The aim of this search is the pressure that brings the lattice parameter c of Al2GaB3N6 (P3m1) to 14.439 Å within 0.010 Å. All runs use rev-vdW-DF2 in Quantum ESPRESSO. My runs are restricted to 0, 2, 4 and 6 GPa.

My first calculation was at 6 GPa. The result is 14.372 Å. The value so far was too low. Since pressure usually shortens the lattice parameters, I moved to 4 GPa, on the side this points to, and obtained 14.440 Å. This result lies within the tolerance, and I ended the search at this point. Interpolated between my runs, a value of exactly 14.439 Å corresponds to roughly 4.03 GPa.